At which biaxial strain in the (10-10) plane does SiPbF6 (R-3) have a volume per atom of 12.42 Å³, to within 0.01 Å³? Calculations with LDA in Quantum ESPRESSO are used to answer this. The available settings are -1, -0.5, 0, +0.5 and +1 %, and runs at settings in between are not possible.

The first run, at 0 %, gives 12.52 Å³. Our value at this stage is too high, and stretching a crystal usually gives it more volume. The next setting is therefore -1 %, with a result of 12.42 Å³. This lies within the tolerance, so the search ends here.